**Finding the right minimum direct gap among crystals of space group R3**

This section looks for a crystal among 10 crystals of space group R3 whose minimum direct gap is 4.806 eV, give or take 0.200 eV. Candidates are calculated one by one with HSE06 in the unnamed plane-wave code.

Each candidate's volume per atom has been calculated before, and the values are gathered here.

| candidate | volume per atom (Å³) |
|---|---|
| Mg2TiGeSe6 | 22.4 |
| Zn2GeSnO6 | 10.6 |
| Mg2SiGeSe6 | 21.7 |
| YAl3O6 | 9.6 |
| Mg2GeSnO6 | 10.4 |
| Mg2HfGeSe6 | 23.4 |
| Mg2GeSnS6 | 19.9 |
| Ru4Si3Ge | 13.2 |
| HfZn2SnO6 | 11.5 |
| Mg2GeSnSe6 | 23.4 |

Earlier results for crystals of space group R3 show that those with a larger volume per atom mostly have a smaller minimum direct gap, which helps guide the choice here.

The search opens with Zn2GeSnO6, and its minimum direct gap is 3.929 eV. Too low, so a smaller volume per atom is called for. The next choice is YAl3O6, at 9.6 Å³, and it yields 6.929 eV. A straight line through the last two results puts the target at a volume per atom of about 10.3 Å³. Of the remaining candidates, Mg2GeSnO6 (10.4 Å³) comes closest, and it gives 5.258 eV. Taken together, the results and the rule behind the search suggest that the wanted crystal has a volume per atom somewhere between 10.4 Å³ and 10.6 Å³. Among the candidates not yet tried, there is none in that range, and so the search closes without a match. Of everything computed, Mg2GeSnO6's 5.258 eV came nearest.